For GeBiSbTe4 (R-3m), which pressure brings the volume per atom to 29.2 Å³, within 0.2 Å³? We calculate it with LDA, using CP2K 2026.2. The settings we can actually compute are 0, 2, 4 and 8 GPa, and no others.

Starting from 0 GPa, we obtain 30.4 Å³. The value so far is too high. Since pressure lowers the volume per atom, the next setting to try is 4 GPa, and it gives 28.2 Å³. A straight line through the last two runs reaches the target at about 2.2 GPa. The nearest available setting is 2 GPa, and it gives 29.2 Å³. That lands within the tolerance around the target 29.2 Å³, and we stop.